Tuning the volume per atom of GaP (zinc blende) by biaxial strain in the plane normal to [001]

Which biaxial strain in the plane normal to [001] gives GaP (zinc blende) a volume per atom of 20.67 Å³ within 0.07 Å³? Calculations with PBE in the unnamed plane-wave code answer this. Only -2, -1.5, 0 and +0.5 % can be used as settings for the runs.

A first calculation at 0 % returns 20.86 Å³. The value so far is too high. Since stretching a crystal usually gives it more volume, the next run uses −1.5 %, which gives 20.50 Å³. No available setting reaches the target of 20.67 Å³ within the tolerance. The target lies between the results at the neighbouring settings −1.5 % and 0 %, but neither is close enough. The closest is −1.5 %, with 20.50 Å³. A straight line between the two results reaches 20.67 Å³ at about −0.79 %.